**Finding the pressure that gives ZnS (wurtzite) a chosen density**

Using PBEsol in Quantum ESPRESSO 7.5, I searched for the pressure at which ZnS (wurtzite) has a density of 4.287 g/cm³, within 0.030 g/cm³. The answer has to come from runs at 0, 2.5, 5 and 7.5 GPa, as I cannot run at any other setting.

I started at 5 GPa, which gives 4.452 g/cm³.

The current value is too high. From physics, pressure raises the density. The next setting is therefore 0 GPa, and there the value is 4.221 g/cm³.

Taking the last two runs and joining them by a straight line gives about 1.4 GPa for the target. Running 2.5 GPa, the closest available, gives 4.346 g/cm³.

No available setting meets the target. The results for the neighbouring settings 0 GPa and 2.5 GPa enclose 4.287 g/cm³, yet both fall outside the tolerance. I list 2.5 GPa as the closest, with 4.346 g/cm³, and linear interpolation between the two gives about 1.3 GPa.